The target is a uniaxial stress of −1.26 GPa for Li4NbO4 (I4/m), within 0.20 GPa, and the setting to be found is the strain along [100] under uniaxial stress. All runs use PBEsol in VASP. Calculations can be run only at the following settings: -3, -1.5, +1.5 and +3 %.

The first run, at +1.5 %, gives 1.19 GPa. The value so far is too high. Since more stretching needs more tensile stress, the next run moves to −3 %, which gives −2.14 GPa. The straight line through the last two points crosses the target at about −1.8 %. Running at −1.5 %, the closest available setting, gives −1.13 GPa. The value falls within the tolerance of the target, which completes the search in three runs.